### Finding the number of layers at which MoTeSe (P-3m1) reaches a target band gap

We look for the number of layers that brings the band gap of MoTeSe (P-3m1) to 1.34 eV (tolerance 0.05 eV), using PBE+D3(BJ) in VASP 6.6.1. Runs are possible only at 1, 2, 3 and 5 layers.

A run at 2 layers opens the search with 1.02 eV.

The result falls short of the target. With one run the direction is unknown, so the next run uses 5 layers, which gives 0.38 eV.

The value moved away from the target. We turn around and try 1 layer, which gives 1.36 eV.

This lies within the tolerance, so the search ends after three runs.

Here are the runs, listed in the order in which they were carried out.

| layers | band gap (eV) |
|---|---|
| 2 | 1.02 |
| 5 | 0.38 |
| 1 | 1.36 |